We want to find the biaxial strain in the (110) plane at which Hf3TiCN3 (P4mm) has a mean nearest-neighbour distance of 2.145 Å, give or take 0.002 Å. To find it, we run r2SCAN in VASP. Runs exist for -2, -1, 0, +1 and +2 %. Those are the only settings we can pick from.

Starting at 0 %, the result is 2.181 Å.

The current value is too high. It is known that stretching a crystal usually moves its atoms apart. Following that, the next setting is -1 %, with a result of 2.164 Å.

Using a straight line through the two latest runs, we'd expect the target at about -2.1 %. We run the nearest setting, -2 %, and get 2.145 Å.

So the result falls within the tolerance, and the search is finished after three runs.